### Locating the pressure at which In2CdGeO6 (P-6m2) attains a given change in volume per atom

Using Quantum ESPRESSO 7.5 with PBEsol, we determine the pressure at which the change in volume per atom of In2CdGeO6 (P-6m2) comes to -2.8 %, allowing a tolerance of 0.3 %. Runs are limited to 2.5, 5, 7.5 and 10 GPa, and no intermediate settings are available.

A first calculation is made at 2.5 GPa and gives -2.0 %.

A value that is too high at the outermost setting leaves only one direction for the search. The next run therefore used 5 GPa, and the value obtained was -3.7 %.

The settings 2.5 GPa and 5 GPa are neighbours, and their results bracket the target of -2.8 %. Neither result is within the tolerance, so no setting satisfies the search. The best available is 2.5 GPa, which gives -2.0 %, while a linear estimate places the target at about 3.7 GPa.